Target transverse speed of sound: 3.299 km/s, within 0.090 km/s. Candidates: 11 crystals that contain calcium. Calculated one by one, PBE, GPAW. Candidates and their mean atomic mass, known in advance:

```
candidate,structure,mean atomic mass (u)
CaLu2S4,spinel,74.04
K2Ca2BiAs,P4mm,73.71
CaMgSi,half-Heusler,30.82
K2Ca2SbAs,P4mm,59.17
CaMgAsI,Pmm2,66.55
CaNb2O6,Fm-3m,35.76
CaMoO3,cubic perovskite,36.80
CaMg2Bi2,P-3m1,101.33
CaCd,CsCl type,76.24
CaMgH4,P2_1/m,11.40
Ca2SeS,P4/mmm,47.80
```

Earlier results on crystals that contain calcium: as the mean atomic mass rises, the transverse speed of sound mostly falls. A higher mean atomic mass usually means a lower transverse speed of sound. This guides which candidate to try.

Started with CaLu2S4. Got 1.791 km/s. Too low a result points to a lower mean atomic mass, and CaMoO3, at 36.80 u, is calculated next, yielding 3.584 km/s. From the last two results, a straight line points to a mean atomic mass of about 42.72 u. Ran Ca2SeS (47.80 u): 3.336 km/s. The crystal we looked for is found. The search ends.